For Ir (fcc), the share of Ir replaced by Rh is to be found at which the Debye temperature comes to 525 K, with a tolerance of 4 K. The runs are done with PBEsol in Quantum ESPRESSO 7.5. Runs can be performed at the following settings only: 0, 25, 50, 75 and 100 %.

At 75 %, a value of 491 K is found in the first run. This lies below the target. To see which way to go, a second run is made at 25 %, which gives 458 K. Going this way led away from the target, so 100 % is calculated instead, with 523 K as the result. The search ends at 100 %, where 523 K is obtained, after three runs.

The runs are summarised below in the order in which they were made.

```
share replaced (%),elastic Debye temperature (K)
75,491
25,458
100,523
```